Find the biaxial strain in the (001) plane at which ZnCdSe2 (P-4m2) has a volume per atom of 25.854 Å³, within 0.020 Å³. The runs use r2SCAN in GPAW 26.7.0. Only the settings 0, +1, +2 and +3 % can be used for runs.

Start at +1 %: the result is 25.696 Å³. The value is too low. We know that stretching a crystal usually gives it more volume, so +2 % is the setting to try, and it yields 25.859 Å³. This meets the target: at +2 % the value is 25.859 Å³, after two runs. To hit 25.854 Å³ exactly, interpolation between the runs suggests about +1.97 %.